The question was at which biaxial strain in the (0001) plane the minimum direct gap of CaMg2Sb2 (P-3m1) reached 1.385 eV, within 0.030 eV. We answered it with LDA calculations in SIESTA 5.4.2. Runs were possible only at -1.5, -0.75, 0, +0.75 and +1.5 %.

A first run at 0 % came out at 1.324 eV. This was too low. With one run only, the direction was unknown. A run at +1.5 % gave 1.003 eV. We had gone the wrong way. We turned back and ran at −0.75 %. It gave 1.494 eV. No setting met the tolerance. The target of 1.385 eV lay between the results of two neighbouring settings, −0.75 % and 0 %. Of the two, 0 % came closer, with 1.324 eV. Joining the two results by a straight line gave about −0.27 % for the target.